The aim is to find the strain along [1-100] under uniaxial stress that gives GaSe (R3m) a band gap of 0.579 eV, to within 0.010 eV. We run calculations with rev-vdW-DF2 in VASP to find it. The runs are limited to 0, +0.8, +1.6 and +2.4 %.

The first result, at 0 %, is 0.653 eV. The search started at one end of the range, and the result was too high. That leaves only the settings on one side. I chose +0.8 % for the next run. The result was 0.581 eV. This is within the tolerance, and the search is finished.